Which of 11 crystals of space group Cmc2_1 has a band gap of 2.83 eV, within 0.08 eV? The band gap is calculated with PBEsol in GPAW 26.7.0, one candidate at a time. The table below lists the formation energy for each candidate, as obtained in earlier calculations.

```
candidate    formation energy (eV/atom)
Na2NiO2                           -1.21
Ca2YInSe5                         -1.53
AlIn2N3                           -0.48
Sr2YInSe5                         -1.61
Pd3PtSi2Ge2                       -0.58
MgCd2O3                           -1.56
BaCa2Bi2                          -0.94
In3Sb2As                          -0.11
ZnCd2Te3                          -0.38
Hf2GeN2O3                         -2.06
La2Ti2O7                          -3.40
```

Previous results show that, for crystals of space group Cmc2_1, the formation energies and band gaps mostly move in opposite directions: a higher formation energy goes with a smaller band gap. The choice was made accordingly.

Pd3PtSi2Ge2 is calculated first: 0.00 eV. Too low. Next is La2Ti2O7, whose formation energy is lower (-3.40 eV/atom). Result: 2.79 eV. The crystal sought is therefore this one. No further candidates were examined.